The question was which of these 10 crystals that contain tungsten has a Debye temperature of 456 K, give or take 10 K. I ran the candidates one by one with PET-OMat-S in UPET.

The mean atomic mass is already known for every candidate. Here it is:

```
candidate,structure,mean atomic mass (u)
W5MoN6,P-6m2,91.6
Ni3W4,Fmm2,130.2
VW2MoSi8,Cmmm,61.6
Co3W3SiGe2,P-62m,100.2
WN,wurtzite,98.9
W3Mo2N5,P-6m2,81.3
TaNbW2Si5,Cm,86.9
Ni2Pt2W,C2/m,138.3
VWB2,Amm2,64.1
TaW5N6,Pm,98.7
```

I chose by mean atomic mass. In earlier results for crystals that contain tungsten, crystals with a higher mean atomic mass mostly have a lower Debye temperature. The first candidate was Ni2Pt2W. Its Debye temperature came out at 330 K. That falls short. A crystal with a lower mean atomic mass should help, so I ran Co3W3SiGe2, whose mean atomic mass is 100.2 u. It gave 413 K. A straight line through the two latest results hits the target at a mean atomic mass of about 80.5 u. The best match left is W3Mo2N5, at 81.3 u, and it gave 484 K. The last two results, on a straight line, call for a mean atomic mass near 88.8 u. Among the remaining crystals, TaNbW2Si5 is closest with 86.9 u. Its result was 459 K. This one fits, so I stopped here.